The search looked for a mean nearest-neighbour distance of 2.60 Å, within 0.03 Å, among 13 crystals of space group P3m1. Each candidate was calculated in turn in VASP at the r2SCAN level. For all candidates, the mean atomic mass was known beforehand:

| candidate | mean atomic mass (u) |
|---|---|
| Ni5Ru3Si2Ge2 | 66.51 |
| AlTlSbP | 96.02 |
| V2GeSn | 73.31 |
| AlB3As2N2 | 29.66 |
| In6Sb2P3N | 86.61 |
| HfSi3C4 | 38.85 |
| MgBeSe2 | 47.81 |
| YSc3In4N8 | 49.69 |
| In6PN5 | 65.83 |
| Al5BSb6 | 73.02 |
| Cd3SnTeSe3 | 102.56 |
| Ga3SbAsP | 72.80 |
| Zr3Mo3C2N4 | 53.46 |

For crystals of space group P3m1, earlier results indicated that the mean nearest-neighbour distance was mostly larger where the mean atomic mass was higher. This rule guided the search.

First, V2GeSn was taken, giving a mean nearest-neighbour distance of 2.53 Å. Since the value fell short of the target, the next candidate was In6Sb2P3N, with a higher mean atomic mass of 86.61 u. Its result was 2.52 Å. Against expectation, In6Sb2P3N moved the result away from the target, showing that the mean atomic mass did not settle the matter. To raise the value, AlTlSbP was calculated next, its mean atomic mass being 96.02 u and thus higher. The result was 2.58 Å. After three runs, AlTlSbP gave 2.58 Å, which met the target.